Target minimum direct gap within crystals of space group C2/m

Which of 12 crystals of space group C2/m has a minimum direct gap of 0.850 eV, within 0.200 eV? The minimum direct gap is calculated with r2SCAN in GPAW 26.7.0, one candidate at a time.

The formation energy of each candidate, known from earlier calculations:

| candidate | formation energy (eV/atom) |
|---|---|
| Si3SnO8 | −2.4775 |
| Ge5TeSe4 | −0.1073 |
| HfO2 | −3.7096 |
| LiAsSe2 | −0.6214 |
| Sc4InN5 | −1.7168 |
| SiGeSn2O8 | −2.0061 |
| ZrHfSn2S8 | −1.1161 |
| RbAuI3 | −0.9323 |
| ZrPtSn2S8 | −0.7816 |
| BaBiO3 | −1.9808 |
| Rb12IBr10Cl | −2.0567 |
| Cs2PbSe3 | −0.9635 |

Guide for crystals of space group C2/m, from earlier results: a higher formation energy mostly comes with a smaller minimum direct gap.

1. First: Rb12IBr10Cl, with a minimum direct gap of 4.515 eV.
2. Too high, so next is Ge5TeSe4, with its higher formation energy (−0.1073 eV/atom). It comes out at 0.161 eV.
3. A straight line through the last two results puts the target at a formation energy of about −0.4158 eV/atom. Of those left, LiAsSe2 comes nearest (−0.6214 eV/atom) and gives 0.507 eV.
4. On a straight line through the last two points, the target lies near a formation energy of −1.1310 eV/atom. ZrHfSn2S8 (−1.1161 eV/atom) is nearest and yields 0.739 eV.

The match to 0.850 eV identifies this crystal as the one sought. Four runs were made in all.